# Search over biaxial strain in the (11-20) plane for a set mean nearest-neighbour distance in Al3In2As3P2 (R3m)

The aim is to find the biaxial strain in the (11-20) plane at which the mean nearest-neighbour distance of Al3In2As3P2 (R3m) reaches 2.441 Å, to within 0.001 Å. Calculations with MACE-MPA-0 in MACE are used for this. Runs can be performed only at -1.5, -1, -0.5 and 0 %.

First run: 2.454 Å at 0 %. The value so far is too high. Since stretching a crystal usually moves its atoms apart, the next setting is -0.5 %, which gives 2.447 Å. Drawing a straight line through the last two results gives about -0.93 %, so the next run is at -1 %, the nearest setting. It gives 2.440 Å. The result is close enough to the target, and no further runs are needed.